# Search over the pressure for a target lattice parameter a of HfSe2 (P4_2/nmc)

This search looked for the pressure that gave HfSe2 (P4_2/nmc) a lattice parameter a of 4.528 Å, within 0.001 Å. The lattice parameter a was calculated with PET-OMat-S+D3(BJ), using UPET. For this question, the available settings were 0, 0.5, 1, 1.5 and 2 GPa, and each run used one of these values.

A first run was made at 1 GPa. It gave 4.536 Å. At this point the value was too high. From physics, pressure usually shortens the lattice parameters. Following this, 2 GPa was run next and gave 4.522 Å. A linear estimate from the last two runs put the target at about 1.57 GPa. The closest setting available was 1.5 GPa, and the run there gave 4.529 Å. Since this lay within the tolerance, no further runs were needed, and three runs had been made in total.